Screening crystals that contain zinc for a desired bulk modulus

The aim is to identify which of 13 crystals that contain zinc has a bulk modulus of 126 GPa, to within 3 GPa. The bulk modulus is calculated with MACE-MPA-0+D3(BJ) in MACE, one candidate at a time.

The following table lists the formation energy of the candidates, taken from earlier calculations.

```
candidate            formation energy (eV/atom)
Mg2ZnCdSe2S2 (C2/m)                       −0.98
Mg2Zn3Cd3O8 (Pm)                          −1.70
Sr4MgZnB4O12 (C2/m)                       −2.90
ZnHgSe2 (P6_3mc)                          −0.41
SrZn2O3 (Immm)                            −2.04
Zn2Be3Cd2Se7 (R3m)                        −0.60
MgZn4Cd3O8 (P3m1)                         −1.54
ZnCd3Cl8 (C2/m)                           −1.28
Zn2AlGa2InO8 (C2/m)                       −2.10
Mg3ZnSi4As8 (P1)                          −0.24
Zn3CdO4 (R3m)                             −1.43
Sc2Zn2CdO6 (R3m)                          −2.41
Zn5Hg3O8 (Pm)                             −1.09
```

For crystals that contain zinc, previous results suggest that the formation energy and the bulk modulus tend to move in opposite directions: those with a higher formation energy mostly have a lower bulk modulus. This serves as a guide in the present search.

The search begins with MgZn4Cd3O8, for which the calculation gives 112 GPa. This value is too low, so a crystal with a lower formation energy is considered next: Mg2Zn3Cd3O8, whose formation energy is −1.70 eV/atom. It gives 111 GPa. Against the expected tendency, Mg2Zn3Cd3O8 takes the value further from the target. Evidently, the formation energy does not determine the outcome on its own. Since the result falls short of the target, the next candidate is chosen with a lower formation energy. This is SrZn2O3, with a formation energy of −2.04 eV/atom, and its calculation yields 127 GPa. This crystal is therefore the one that was sought, and the search ends after three runs.